We want to find the pressure that brings the density of Ni3PtGe4 (P4/mmm) to 10.3 g/cm³, give or take 0.1 g/cm³, using PBEsol in VASP 6.6.1. Runs can be done at 0, 5, 10 and 15 GPa, but not at any setting in between or beyond.

At 5 GPa, the first result is 10.6 g/cm³. So far the value is too high. Since pressure raises the density, the next setting to try is 0 GPa, which gives 10.3 g/cm³. That is close enough to the target of 10.3 g/cm³, so the search ends after two runs.